**Search over biaxial strain in the (0001) plane for a given strain normal to the plane of MgZnSe2 (P3m1)**

Which biaxial strain in the (0001) plane brings the strain normal to the plane of MgZnSe2 (P3m1) to 1.19 %, within 0.10 %? Calculations with PBEsol, done in VASP 6.6.1, settle this. The available settings are -1.6, -0.8, +0.8 and +1.6 %. No other setting can be run.

At +1.6 %, the first run gives -1.22 %. The value so far is too low. Since a crystal that is stretched in a plane usually gets thinner across it, the next setting is +0.8 %. It gives -0.61 %. Drawing a straight line through the last two results points to about -1.56 %. The next run is at -1.6 %, the nearest possible. It gives 1.22 %. This is within the tolerance. The search ends.